The question is which of 11 crystals with the cubic perovskite structure reaches an effective electron mass of 0.268 mₑ within 0.009 mₑ. Each candidate gets its own SCAN calculation in VASP.

Earlier calculations give the following minimum direct gap for the candidates:

<table>
<tr><th>candidate</th><th>minimum direct gap (eV)</th></tr>
<tr><td>CsGeCl3</td><td>0.96</td></tr>
<tr><td>CsCaBr3</td><td>5.42</td></tr>
<tr><td>SrZrO3</td><td>4.20</td></tr>
<tr><td>CsGeBr3</td><td>0.63</td></tr>
<tr><td>CsCdBr3</td><td>1.70</td></tr>
<tr><td>CsGeI3</td><td>0.48</td></tr>
<tr><td>ZrSnO3</td><td>2.08</td></tr>
<tr><td>CsPbBr3</td><td>1.90</td></tr>
<tr><td>MgTiO3</td><td>2.92</td></tr>
<tr><td>PbZrO3</td><td>2.74</td></tr>
<tr><td>CsPbCl3</td><td>2.30</td></tr>
</table>

In earlier results for crystals with the cubic perovskite structure, the minimum direct gap and the effective electron mass mostly rise together, with a larger minimum direct gap usually meaning a larger effective electron mass. This guides my choice.

The first candidate is CsGeCl3, and its effective electron mass comes out as 0.166 mₑ. That is too low, so I take a crystal with a larger minimum direct gap: CsPbCl3, with 2.30 eV. It gives 0.271 mₑ. This is the crystal I was looking for.